Which of 8 crystals that contain iridium has a density of states near the Fermi level of 1.01 states/eV per atom, within 0.02 states/eV per atom? We calculate the density of states near the Fermi level with LDA in FLEUR, one candidate at a time. Before these calculations, the structures had been relaxed with PBEsol. The table below gives the known mean atomic mass of each candidate.

```
candidate      structure  mean atomic mass (u)
TiAlRhIr            P4mm                 92.49
SrIr2        cubic Laves                157.35
Al2CoIr          Heusler                 76.28
IrRu5              P-6m2                116.26
AlCuIr      half-Heusler                 94.25
FeIr2Sn3            Cmmm                132.74
IrMo                Pmma                144.09
Al4CoNiIr2          I4mm                 76.25
```

Earlier results for crystals that contain iridium show that those with a higher mean atomic mass mostly have a higher density of states near the Fermi level. We use this to guide the choice. We begin with AlCuIr and get 0.45 states/eV per atom. The result is too low. We move to a higher mean atomic mass and take IrMo (144.09 u). It gives 0.67 states/eV per atom. This is too low, so we go to a crystal with a higher mean atomic mass. That is SrIr2, with 157.35 u. Its result is 1.01 states/eV per atom. The search is over after three runs: this crystal is the one we were looking for.